The question is which of the 14 crystals that contain chlorine reaches a density of 3.79 g/cm³ within 0.10 g/cm³. Each candidate gets its own calculation with SevenNet-0 in SevenNet 0.13.0. Known beforehand is the mean atomic mass of every candidate:

```
candidate	structure	mean atomic mass (u)
CsCdCl3	cubic perovskite	70
CsCu2Cl3	Cmcm	61
MgZnCl4	Cmmm	39
Sr2ClF3	R3m	45
Cu2ICl	P3m1	72
Ba3SrMg2P3Cl3	Cm	62
Y2BrClO2	P4mm	54
CuCl	rock salt	49
Na6BrClO2	P4/mmm	29
SrMgCl4	Cmc2_1	42
InAgPCl	P-6m2	72
Cs2HgPdI3Cl3	Fmm2	106
K2CuPbCl6	Fm-3m	56
RbKAl2Cl8	Cmmm	39
```

In crystals that contain chlorine, mean atomic mass and density mostly rise together, according to earlier results. So a higher mean atomic mass points to a higher density. This guides the choice. SrMgCl4 goes first and gives 2.71 g/cm³. That is too low. The next candidate has a higher mean atomic mass. It is Ba3SrMg2P3Cl3, at 62 u, and it gives 3.25 g/cm³. The value is too low. So the next pick is InAgPCl, whose mean atomic mass is higher, at 72 u. It gives 4.52 g/cm³. By a straight line through the last two results, the target lies near a mean atomic mass of 66 u. CsCdCl3 comes closest among the rest (70 u) and gives 3.83 g/cm³. This is the crystal that was sought. The search ends.